# A target effective electron mass among crystals that contain barium

Question: which of 10 crystals that contain barium has an effective electron mass of 0.672 mₑ, within 0.020 mₑ? We calculate the effective electron mass with LDA in VASP, one candidate at a time. All structures were first relaxed with r2SCAN. The calculations here then started from them. Here is the band gap of each candidate, known from earlier calculations:

| candidate | structure | band gap (eV) |
|---|---|---|
| Ba2CaTi3O9 | P-3m1 | 1.716 |
| BaSrZr2O6 | I-42m | 3.428 |
| Ba2ZrHfO6 | P4/mmm | 3.204 |
| Ba2CdSe2F2 | P-4m2 | 1.684 |
| Ba2CaWO6 | I4/m | 2.749 |
| BaSrCa2Sb2O | I4mm | 0.567 |
| BaSrTi2O6 | Fm-3m | 1.702 |
| Ba3ZrTi2O9 | Amm2 | 2.069 |
| Ba2ZnGe2O7 | P-42_1m | 3.115 |
| BaMgC4 | Cmmm | 1.678 |

In earlier results for crystals that contain barium, band gap and effective electron mass mostly rise together: a larger band gap, a larger effective electron mass. That tells us where to look. First candidate: BaMgC4. Its effective electron mass comes out at 0.541 mₑ. Too low, so we go to a larger band gap: Ba3ZrTi2O9 (2.069 eV), which gives 0.663 mₑ. This crystal meets the condition, and the search ends here.